**Worked solution: matching the transverse strain of Co2SiGe (P4/mmm) by choice of strain along [110] under uniaxial stress**

I want the strain along [110] under uniaxial stress at which Co2SiGe (P4/mmm) has a transverse strain of 1.1 %, to within 0.1 %. To find it, I run PBEsol calculations in VASP 6.6.1. For the calculations, I am limited to -2, -1, +1 and +2 %.

The first run, at +1 %, gives −0.6 %.

The result is too low. I know that a crystal that is stretched in one direction usually shrinks across it, so the next setting is −1 %. It gives 0.6 %.

A straight line through the last two runs reaches the target at about −1.8 %. The nearest available setting is −2 %, which gives 1.0 %.

With this I have met the target of 1.1 % after three runs.